## Target formation energy: a search among crystals of space group Immm

Search over 14 crystals of space group Immm. Target formation energy: -1.02 eV/atom within 0.09 eV/atom. Each candidate is a separate PBE calculation in VASP 6.6.1. Candidates and their known mean atomic mass:

| candidate | mean atomic mass (u) |
|---|---|
| Hf9Ni5Ge8 | 112.77 |
| Y2InN3 | 55.78 |
| LaPrNi2Ge4 | 85.97 |
| DyFe10Mo2 | 70.22 |
| MnFeCo2 | 57.16 |
| Sc5Co4Si6 | 41.93 |
| Mg3Zn2O5 | 28.37 |
| Pt2Ru | 163.74 |
| Dy6Co2Sn | 134.62 |
| Dy3Co6Sn5 | 102.47 |
| Si3SnO8 | 27.58 |
| Zr4Hf3N7 | 71.32 |
| LaYCo2Ge4 | 79.53 |
| CrWO4 | 49.97 |

Earlier results for crystals of space group Immm show a trend. Those with a higher mean atomic mass mostly have a higher formation energy. This guides the choice of the next candidate.

Starting candidate: CrWO4, with -2.05 eV/atom. The result is below the target. Dy3Co6Sn5 has a higher mean atomic mass (102.47 u) and is tried next. It gives -0.35 eV/atom. Linear estimate from the last two results: mean atomic mass of about 81.78 u. Nearest remaining candidate: LaYCo2Ge4, 79.53 u. Result: -0.67 eV/atom. By a straight line through the last two points, the target lies at a mean atomic mass of about 54.44 u. The next pick is Y2InN3 (55.78 u), which gives -1.04 eV/atom. This is the crystal the search was for. The search ends.